**Searching crystals that contain gallium for a target transverse speed of sound**

A transverse speed of sound of 1.77 km/s is wanted, within 0.06 km/s. The candidates are 12 crystals that contain gallium. Each is calculated in turn, with PET-OMAD-S in UPET. Earlier work provides volume per atom for each candidate, as listed in the following table.

```
candidate   structure  volume per atom (Å³)
GaInAg2Te4       Fmm2                  31.6
Ga2TeS         P4/mmm                  21.3
Ga2TeSeS           Cc                  26.6
Ga6AsPN4         P3m1                  14.2
AlGa4P5           I-4                  20.2
Ga3BiSbP         P3m1                  26.5
Hf2AlGa          Cmmm                  18.1
Sc2ZnGa        P4/mmm                  18.0
Ga3InB2Sb6       P3m1                  25.5
Zn3GaN4         P-43m                  11.5
Ga6SbAsP4        C222                  21.8
LiGa2CuTe4        I-4                  27.9
```

It has been found for crystals that contain gallium that, where the volume per atom is larger, the transverse speed of sound is mostly lower. This guides the search.

First, Zn3GaN4 is calculated. The result is 2.56 km/s.

Too high a value is found. Next comes AlGa4P5, whose volume per atom is larger, at 20.2 Å³. The result is 3.42 km/s.

The rule of thumb fails for AlGa4P5. Its result lies further from the target. The volume per atom alone is not enough. The search proceeds. To bring the value down, a crystal with a larger volume per atom is needed. GaInAg2Te4, with 31.6 Å³, gives 1.72 km/s.

With this crystal, the search is complete after three runs.